Which of the films with (110) faces has the ionisation energy we are after?

The search is for one of 8 films with (110) faces with an ionisation energy of 5.074 eV, give or take 0.070 eV. Each candidate is calculated in turn with PBEsol in GPAW 26.7.0 with local orbitals. Before these calculations, the structures had been relaxed with r2SCAN. We can start from earlier results, which give the following values of band gap for the candidates.

| candidate | crystal structure | film | band gap (eV) |
|---|---|---|---|
| BAs(110) | zinc blende | 8.4 Å | 0.5 |
| Ta2O5(110) | C2/c | 9.1 Å | 2.9 |
| CdGeP2(110) | I-42d | 8.1 Å | 0.9 |
| SiGe(110) | zinc blende | 3.9 Å, H-capped | 2.2 |
| SiO2(110) | C222_1 | 4.4 Å | 6.1 |
| SnPbTe2(110) | P4/mmm | 9.5 Å | 0.4 |
| Ba2YNbO6(110) | Fm-3m | 12.0 Å | 2.6 |
| MgGeP2(110) | I-42d | 4.1 Å | 1.4 |

Past results for films with (110) faces point the way, since a larger band gap in these crystals has mostly come with a higher ionisation energy.

We start with CdGeP2(110), which comes out at 5.353 eV. The value lies above the target. A crystal with a smaller band gap should help, so BAs(110) (0.5 eV) is next, giving 5.119 eV. This is the crystal we were looking for.